This search covers 14 sheets that contain antimony. The target ionisation energy is 5.47 eV, within 0.07 eV. Candidates are calculated one after the other with r2SCAN+D3(BJ) in VASP.

Known values of band gap from earlier calculations are given in the table for each candidate.

| candidate | form | band gap (eV) |
|---|---|---|
| AgSbP2Se6 | 2 layers | 1.464 |
| Sb6Te7Se2 | single layer | 0.914 |
| BiSbS2I2 | 2 layers | 1.940 |
| InSbS | 4 layers | 1.447 |
| Sb4Te5Se | 3 layers | 0.440 |
| BiSbTe2Se | 3 layers | 0.554 |
| BiSb3Te2Se4 | single layer | 1.128 |
| SbPO4 | 2 layers | 4.632 |
| BiSb3Se6 | 2 layers | 0.579 |
| Sb2TeSe2 | turned 180°, Se over Se | 0.908 |
| YSbI6 | single layer | 2.997 |
| SbBr3 | 2 layers | 3.131 |
| InSb2S4Cl | single layer | 1.851 |
| Ge3Sb2O9 | 2 layers | 3.910 |

The choice uses a trend seen before in sheets that contain antimony. Crystals of this kind with a larger band gap mostly have a higher ionisation energy.

Run 1 is for Sb4Te5Se. It gives 4.79 eV.

Too low. So the next candidate has a larger band gap. This is InSb2S4Cl, at 1.851 eV. Result: 6.21 eV.

A linear estimate places the target near a band gap of 1.116 eV. The next candidate is BiSb3Te2Se4 (1.128 eV), the closest of those remaining, with a result of 5.76 eV.

A straight line through the last two results puts the target at a band gap of about 0.662 eV. Closest among those left is BiSb3Se6 (0.579 eV), which gives 5.48 eV.

This crystal is the one sought. The search ends.